Finding the share of Sn replaced by Ge that gives Sn2Sb (P2) the wanted mean nearest-neighbour distance

The task is to find the share of Sn replaced by Ge at which the mean nearest-neighbour distance of Sn2Sb (P2) reaches 3.0408 Å, within 0.0100 Å. We answer this with PBEsol calculations in the unnamed plane-wave code. You can pick from 0, 12.5, 62.5, 87.5 and 100 %, and no other settings are possible for the runs.

Starting at 87.5 %, we obtain 2.7612 Å. We are below the target and do not yet know which way to go, so we also run at 62.5 %. That gives 2.8594 Å. Fitting a straight line to the last two points gives about 16 %. The closest setting we can use is 12.5 %, with a result of 2.9943 Å. We moved in the right direction but are not there yet. The next run, further on at 0 %, gives 3.0402 Å. This value is close enough to the target, and we stop after four runs.

For reference, here are all of the runs in the order they were carried out.

```
share replaced (%)  mean nearest-neighbour distance (Å)
87.5                                             2.7612
62.5                                             2.8594
12.5                                             2.9943
0                                                3.0402
```